Target mean nearest-neighbour distance of Hf2TiSe3S3 (Cm): scan over biaxial strain in the (001) plane

This search looked for the biaxial strain in the (001) plane at which Hf2TiSe3S3 (Cm) had a mean nearest-neighbour distance of 2.528 Å, within 0.001 Å. All runs used r2SCAN+D3(BJ) in VASP. Runs could be carried out only at -1.5, -0.75, 0, +0.75 and +1.5 %.

Starting at 0 %, the calculation returned 2.523 Å. So far the value had been too low. It is established that stretching a crystal usually moves its atoms apart, so +1.5 % was chosen for the next run, and it gave 2.534 Å.

From the last two runs, a linear estimate placed the target near +0.68 %. We used the closest available setting, +0.75 %, and obtained 2.528 Å. With this result inside the tolerance, the search was complete after three runs.